We determine at what pressure the lattice parameter b of ZrWS4 (P2/m) comes to 3.381 Å within a tolerance of 0.001 Å. The calculations are carried out with rev-vdW-DF2 in VASP 6.6.1. The setup permits computations at 0, 0.5, 1 and 1.5 GPa, and no further settings are included in the series.

The first run, at 0 GPa, gives 3.395 Å.

As the current result is too high and pressure usually shortens the lattice parameters, the search continues on the side this indicates, with 0.5 GPa. That run gives 3.388 Å.

A straight line through the last two runs reaches the target at about 1.00 GPa. The nearest available setting is 1 GPa, and there the calculation gives 3.381 Å.

The target of 3.381 Å is thus met within the tolerance, which concludes the search.